At which pressure does the volume per atom of Si5Ge2Sn2C (Imm2) reach 20.2 Å³, within 0.1 Å³? This was determined by PET-MAD-S 1.6 calculations in UPET 0.3.1. Results can be obtained at 0, 1.5, 3 and 6 GPa, but not at intermediate or further settings.

At 0 GPa, the initial calculation yields 20.9 Å³.

So far the value is too high. It is known that pressure lowers the volume per atom. The search therefore continues with 1.5 GPa, and the result is 20.5 Å³.

A straight line through the last two runs reaches the target at about 2.6 GPa. The nearest available setting, 3 GPa, gives 20.2 Å³.

The result is within the tolerance, so no further runs are needed. The search required three runs in total.

The following table gives all runs described above, in the order in which they were made.

| pressure (GPa) | volume per atom (Å³) |
|---|---|
| 0 | 20.9 |
| 1.5 | 20.5 |
| 3 | 20.2 |